Searching crystals of space group I-4m2 for a target minimum direct gap

14 crystals of space group I-4m2 are candidates. Target minimum direct gap: 4.4 eV, within 0.1 eV. Each is calculated in turn with G0W0@PBE in VASP 6.6.1. Before these runs, each structure was relaxed with PBEsol.

Known mean atomic mass of the candidates:

| candidate | mean atomic mass (u) |
|---|---|
| AlGa2P3 | 43.23 |
| Al3SbAs2 | 58.76 |
| AlGa2Sb2P | 73.49 |
| AlGa2Sb3 | 88.62 |
| TiBN2Cl | 24.43 |
| Al2GaAsP2 | 43.43 |
| Al3As2P | 43.63 |
| Al2GaP3 | 36.10 |
| GaIn2P3 | 65.38 |
| Si2SnC3 | 35.15 |
| TiSiO4 | 23.32 |
| AlGa2As3 | 65.20 |
| SrLiGaP2 | 45.25 |
| YSc2InN4 | 43.71 |

The choice is guided by earlier results for crystals of space group I-4m2: where the mean atomic mass is higher, the minimum direct gap is mostly smaller.

Al3SbAs2 first: 2.0 eV.

That is too low, so the next candidate has a lower mean atomic mass: TiSiO4, with 23.32 u. It gives 4.4 eV.

That meets the target. The search ends with this crystal after two runs.